The task was to find the biaxial strain in the (100) plane at which the volume per atom of In2AsP (P-4m2) reached 25.2 Å³, within 0.1 Å³. This was determined with LDA calculations in GPAW 26.7.0. Runs were possible only at -2, -1, 0, +1 and +2 %.

The first run, at +2 %, gave 26.5 Å³. Because stretching a crystal usually gives it more volume, and because the value so far was too high, the search continued with 0 %. This run gave 25.8 Å³. By linear estimate from the two latest runs, the target lay near -1.7 %. The next run used -2 % and gave 25.2 Å³. The result met the target of 25.2 Å³ within the tolerance, so no further runs were made.